# Which of the films that contain aluminium meets the work function requirement

Among 13 films that contain aluminium, we look for one whose work function equals 4.904 eV within 0.050 eV. VASP calculates the work function at the PBE level for one candidate at a time. For each candidate, the mean nearest-neighbour distance is known from earlier calculations and appears in the following table.

<table>
<tr><th>candidate</th><th>crystal structure</th><th>film</th><th>mean nearest-neighbour distance (Å)</th></tr>
<tr><td>AlPd(001)</td><td>P2_13</td><td>7.4 Å</td><td>2.561</td></tr>
<tr><td>LaAlNiSb(100)</td><td>Pmn2_1</td><td>6.3 Å</td><td>2.656</td></tr>
<tr><td>Al3NiPt(11-20)</td><td>P3m1</td><td>4.2 Å</td><td>2.487</td></tr>
<tr><td>Sr2AlAg3(110)</td><td>–</td><td>8 Å, Al at the surface</td><td>2.851</td></tr>
<tr><td>Al3Ge2(0001)</td><td>–</td><td>12 Å, Ge at the surface</td><td>2.840</td></tr>
<tr><td>AlMo3(010)</td><td>Immm</td><td>8.8 Å</td><td>2.645</td></tr>
<tr><td>AlCo2Si2(10-10)</td><td>P-3m1</td><td>10.2 Å</td><td>2.280</td></tr>
<tr><td>AlCoCu(11-20)</td><td>P3m1</td><td>5.3 Å</td><td>2.405</td></tr>
<tr><td>Al2CuRu(110)</td><td>Cmme</td><td>8.7 Å</td><td>2.525</td></tr>
<tr><td>Al2CuAg2(010)</td><td>Immm</td><td>3.9 Å</td><td>2.614</td></tr>
<tr><td>AlBSbAs(11-20)</td><td>R3m</td><td>5.8 Å</td><td>2.195</td></tr>
<tr><td>Al3CoPt4(001)</td><td>–</td><td>10 Å, Co at the surface</td><td>2.545</td></tr>
<tr><td>SrAl4(100)</td><td>I4/mmm</td><td>8.9 Å</td><td>2.812</td></tr>
</table>

Earlier results show a trend within films that contain aluminium. A larger mean nearest-neighbour distance mostly comes with a smaller work function, which points to the next candidate.

1. The search begins with AlMo3(010). Its work function comes out at 4.715 eV.
2. Below target. Next comes AlPd(001), with a smaller mean nearest-neighbour distance (2.561 Å), and the result is 4.429 eV.
3. Contrary to the guiding rule, AlPd(001) lands further from the target. The mean nearest-neighbour distance does not decide the outcome alone, and we go on. To raise the value, we pick a crystal with a smaller mean nearest-neighbour distance, AlCoCu(11-20) at 2.405 Å. It gives 4.182 eV.
4. The result for AlCoCu(11-20) moves away from the target, against the rule of thumb, so mean nearest-neighbour distance is not the only factor. The search continues. To raise the value, we pick a crystal with a smaller mean nearest-neighbour distance, AlBSbAs(11-20) at 2.195 Å. It gives 4.917 eV.

This crystal fits the target of 4.904 eV, and the search stops here.